This search looks for the strain along [001] under uniaxial stress that gives NaHfCuSe3 (Pnma) a volume per atom of 21.73 Å³, within 0.02 Å³. Each run is a calculation with PBEsol in GPAW 26.7.0. Runs were possible at a fixed set of values, namely 0, +1.2, +2.4 and +3.6 %.

We start at +3.6 %. The result is 21.95 Å³. So far the value is too high. Physics tells us that stretching a crystal usually gives it more volume. That points the search toward +1.2 %. The run there gives 21.72 Å³. That counts as a match for 21.73 Å³. The search stops after two runs.